The Debye temperature of 8 crystals of space group Pm-3m is calculated one by one with LDA in SIESTA until one comes within 10.0 K of 483.5 K. The following table lists the volume per atom of each candidate, taken from earlier calculations.

<table>
<tr><th>candidate</th><th>volume per atom (Å³)</th></tr>
<tr><td>Cd4SO3</td><td>13.99</td></tr>
<tr><td>Mg3NiO4</td><td>8.85</td></tr>
<tr><td>Pb4Te3Se</td><td>31.74</td></tr>
<tr><td>BaSr3Cl8</td><td>27.41</td></tr>
<tr><td>Zn3CdO4</td><td>10.30</td></tr>
<tr><td>Na4H3I</td><td>21.14</td></tr>
<tr><td>Cd4S3O</td><td>17.51</td></tr>
<tr><td>Mg8SiGe3</td><td>21.04</td></tr>
</table>

Since earlier results for crystals of space group Pm-3m show that those with a larger volume per atom mostly have a lower Debye temperature, the volume per atom of each candidate offered a guide to where its Debye temperature would lie.

The search starts with Pb4Te3Se, which gives a Debye temperature of 196.5 K. This is below the target, and Mg8SiGe3 is chosen next for its smaller volume per atom of 21.04 Å³. It yields 485.0 K. This matches the target of 483.5 K, so the search stops with this crystal.